The goal is a mean nearest-neighbour distance of 2.170 Å for LuYO3 (Pnma), within 0.002 Å. We change the biaxial strain in the (100) plane and calculate the mean nearest-neighbour distance with PBEsol, using GPAW. The available settings are -1.5, 0, +1.5 and +3 %. No other values can be used.

The search starts at 0 %, with a result of 2.182 Å. So far the result is too high. We use a known fact here: stretching a crystal usually moves its atoms apart. This points to −1.5 %, which gives 2.169 Å. This is close enough to 2.170 Å. We stop after two runs. If we interpolate between the runs, we get exactly 2.170 Å at about −1.38 %.